# Finding the biaxial strain in the (001) plane that gives Sc2PbS4 (Pnma) a chosen minimum direct gap

We want the minimum direct gap of Sc2PbS4 (Pnma) to come to 1.63 eV, within 0.01 eV, and ask which biaxial strain in the (001) plane achieves this. The answer comes from PBE calculations in GPAW with local orbitals. We did not relax the structures with the same method: that step had already been done with PBEsol. Only the settings -1.2, 0, +1.2 and +2.4 % are open to calculation, and no values in between can be tried.

Our first calculation is made at +2.4 %. It gives 1.57 eV. Starting at an end of the range gave a value that was too low. That leaves a single direction to search in, and the next choice is 0 %. It yields 1.66 eV. A straight line through the last two runs reaches the target at about +0.8 %. The nearest setting available is +1.2 %, which gives 1.63 eV. That is close enough to the target of 1.63 eV, so we stop.

The following table summarizes each run described so far, keeping the order in which they were made.

| strain (%) | minimum direct gap (eV) |
|---|---|
| 2.4 | 1.57 |
| 0 | 1.66 |
| 1.2 | 1.63 |